**Finding the biaxial strain in the (0001) plane at which Y2ScInN4 (R3m) reaches a target volume per atom**

In this protocol the biaxial strain in the (0001) plane is varied until the volume per atom of Y2ScInN4 (R3m), calculated with PBEsol in Quantum ESPRESSO, matches 12.65 Å³ within 0.06 Å³. Only the settings -4.5, -3, -1.5 and 0 % are admissible in the runs, which means that the search proceeds over these values alone.

We begin at -3 %, where the calculation yields 12.48 Å³. As the current result is too low and stretching a crystal usually gives it more volume, the search continues on the side this indicates, with 0 %. That run gives 13.04 Å³. From a straight line through the last two points, the target should lie at about -2.1 %. The closest setting that can be used is -1.5 %, which yields 12.76 Å³. Since -3 % and -1.5 % are adjacent settings whose results bracket the target of 12.65 Å³, and neither result falls within the tolerance, the search closes without success. The best available choice is -1.5 %, at 12.76 Å³, and the straight line joining the two results meets the target at about -2.1 %.